Among 10 crystals that contain hafnium, we look for one with a mean nearest-neighbour distance of 2.522 Å within 0.030 Å, calculating the mean nearest-neighbour distance with PBE in VASP for one candidate at a time. The table below lists the known mean atomic mass of every candidate.

```
candidate   structure  mean atomic mass (u)
Hf2Ta3WC6          C2                    96
ScHfCo2       Heusler                    85
NaLaHfPbO6      F-43m                    64
HfTi2CN2         Immm                    52
ZrHfGe2O8        P422                    45
HfGaN2F         P-6m2                    59
ZrHf2SiO8       P-4m2                    50
Hf3Ti            Imm2                   146
Zr2HfTi3N6       P3m1                    49
Hf2SiGeO8        Cmm2                    49
```

Earlier results establish a rule that holds for crystals that contain hafnium: the mean atomic mass and the mean nearest-neighbour distance mostly rise together. This rule steers the search.

We begin with Hf2SiGeO8, which gives 1.887 Å.

We continue with Hf2Ta3WC6, whose mean atomic mass is higher at 96 u, because the last result is too low. This yields 2.235 Å.

A linear estimate from the last two results places the target near a mean atomic mass of 135 u. The nearest remaining candidate is Hf3Ti (146 u), which yields 3.050 Å.

None of the untried candidates has a mean atomic mass between 96 u and 146 u, the range in which the results so far and the search rule place the wanted crystal. The search therefore ends after three runs without finding it. The closest value belongs to Hf2Ta3WC6, at 2.235 Å.